**A worked example: screening sheets that contain hafnium by energy above the bulk**

The task is to pick, from 10 sheets that contain hafnium, a crystal whose energy above the bulk is 0.31 J/m², give or take 0.01 J/m². Each candidate is calculated in turn with PET-MAD-S 1.6+D3(BJ), using UPET 0.3.1.

Earlier calculations give us the layer spacing of every candidate. These values are collected in the following table.

```
candidate   layer spacing (Å)
HfSnSe4                 6.227
Hf4PtSe2S8              5.954
ZrHfN2Cl2               9.268
Hf3Se2S4                6.014
ZrHf4S10                5.834
HfPtSe2S2               5.913
ZrHf3Se7S               6.179
ZrHfSeS3                5.920
HfPtS4                  5.668
ZrHf3S8                 5.826
```

Let us use what is already known about sheets that contain hafnium. For these crystals, earlier results show that a larger layer spacing mostly comes with a lower energy above the bulk, and this helps us decide which candidate to try.

We start with ZrHfSeS3, whose energy above the bulk comes out as 0.35 J/m².

Since the value exceeds the target, the next candidate should have a larger layer spacing. The calculation for HfSnSe4, whose layer spacing is 6.227 Å, gives 0.32 J/m².

Because this result is within the tolerance, this crystal is the one we were looking for.